Our task is to locate the pressure that brings the lattice parameter a of P4S5 (P2_1/m) to 6.0828 Å, within 0.0100 Å, by means of rev-vdW-DF2 calculations in VASP 6.6.1. The search is restricted to the settings at which runs can be performed, namely 0, 1, 2 and 3 GPa.

Starting at 2 GPa, we obtain 6.1418 Å.
As the value found so far is too high and pressure usually shortens the lattice parameters, the search continues with 3 GPa. The result at this setting is 6.0822 Å.
The value 6.0822 Å, found at 3 GPa, satisfies the condition, and the search is complete after two runs.